Finding the share of Mg replaced by Zn that gives MgO (rock salt) the required band gap

This search finds the share of Mg replaced by Zn that brings the band gap of MgO (rock salt) to 2.13 eV, with a tolerance of 0.20 eV. All runs were done with PBE in FLEUR. Keep in mind that the calculations are available at 0, 25, 50, 75 and 100 % and at no other settings.

At 100 %, the result is 0.77 eV. Starting from an extreme setting, the first result was too low. Settings on that side are exhausted by definition, so we move inward to 50 %. The result there is 1.48 eV. Fitting a straight line to the last two runs gives about 4 %. The nearest available setting, 0 %, yields 4.45 eV. The runs at 0 % and 50 % fall on either side of the target. The next run, at 25 % between them, yields 2.15 eV. This falls inside the tolerance, so no further runs are needed. In total the search took four runs.